Which of 11 crystals of space group P2_1/m has a density of 14.76 g/cm³, within 0.20 g/cm³? We answer this one candidate at a time. Each calculation uses MACE-MPA-0 in MACE 0.3.16.

Below, each candidate appears with its known mean atomic mass.

```
candidate	mean atomic mass (u)
WMo	140
Si3Sn	51
CoPdSi2	55
Na2SiSnCO7	26
ZrTiSe4	76
Na5InSe4	55
CsPH2O4	29
Y2O3	45
LaBO3	40
Cu2AgSn	88
LaAlO3	43
```

The choice rests on earlier results for crystals of space group P2_1/m. There, a higher mean atomic mass mostly comes with a higher density.

First candidate: CsPH2O4, with a density of 3.10 g/cm³.

Too low. The next candidate needs a higher mean atomic mass. We take Cu2AgSn, at 88 u. The result is 9.13 g/cm³.

The value is too low. We choose WMo, whose mean atomic mass is higher, at 140 u. It returns 14.65 g/cm³.

This crystal meets the target of 14.76 g/cm³. The search stops here.